The aim is to find the strain along [0001] under uniaxial stress at which WN (WC type) has a mean nearest-neighbour distance of 2.2112 Å, to within 0.0010 Å. I use PET-OMAD-S in UPET. Available settings: 0, +1.5, +3 and +4.5 %. Calculations at other settings are not possible.

Run one, at 0 %: 2.1846 Å. So far the result is too low. Because stretching a crystal usually moves its atoms apart, the next run used +1.5 %. It gives 2.1936 Å.

Fitting a straight line to the last two runs, I expect the target near +4.4 %. The run at +4.5 %, the nearest option, gives 2.2106 Å. That is within the tolerance, so the search ends here.